**Pressure needed for a chosen density in Ir (fcc)**

Goal: find the pressure that gives Ir (fcc) a density of 22.5 g/cm³, to within 0.1 g/cm³. Each run is an MEAM calculation in LAMMPS. We can only run the calculations at 0, 5, 10 and 15 GPa.

First run: 15 GPa, giving 23.4 g/cm³. Because pressure raises the density, a result that is too high calls for a move toward 10 GPa. That run gives 23.1 g/cm³. A straight line through the last two points gives about 0.0 GPa. The nearest available setting is 0 GPa. It yields 22.5 g/cm³. The result meets the tolerance. We stop here.